For Ga2CuPSe2 (I-4m2), I searched for the share of Se replaced by S that gives a Debye temperature of 388 K within 3 K, using HSE06 in the unnamed plane-wave code. Only 0, 25, 50, 75 and 100 % can be run, and nothing in between.

Starting at 0 % gives 324 K. Too low at the extreme setting means the remaining settings are all on one side. The next run uses 50 % and returns 354 K. That step went the right way but not far enough, so next is 100 %: 390 K. This meets the target within the tolerance. Total: three runs. For exactly 388 K, interpolation between the runs gives about 97.2 %.